# Selecting among crystals of four elements a crystal with a prescribed minimum direct gap

From 15 crystals of four elements, a crystal is to be identified whose minimum direct gap is 5.9 eV, within 0.1 eV. The minimum direct gap is obtained one candidate at a time from rVV10 calculations in Quantum ESPRESSO 7.5. The structures entering these calculations were taken from an earlier relaxation with r2SCAN. The candidates are listed below together with their known mean atomic mass.

```
candidate,mean atomic mass (u)
Sr2ScNbO6 (I4/m),41
Mg3Zn2CdO6 (Pm),34
Ba2TaBiO6 (R-3),76
Al4SbAsP2 (I-42m),46
Ga4SbAsP2 (I-42m),67
ZnAlNO (Pmc2_1),31
Mg3Zn3Te5Se (P3m1),82
AlGaIn2N4 (Pm),48
YGaIn2N4 (Pm),56
AlGaB2N4 (Cm),22
Na2SrGeS4 (I-42m),42
ZrTiSn2O6 (Pmm2),47
ZnGaNO (Pmc2_1),41
CaLi2SiO4 (I-42m),18
ScGaIn2N4 (Pm),50
```

Among crystals of four elements, the minimum direct gap has in earlier results mostly fallen as the mean atomic mass rises, and the search is guided accordingly. Starting with Sr2ScNbO6, the calculated minimum direct gap is 3.1 eV. The value is too low. Taking CaLi2SiO4 next, whose mean atomic mass is 18 u and thus lower, gives 5.9 eV. The search is thus complete: this crystal meets the requirement within the tolerance.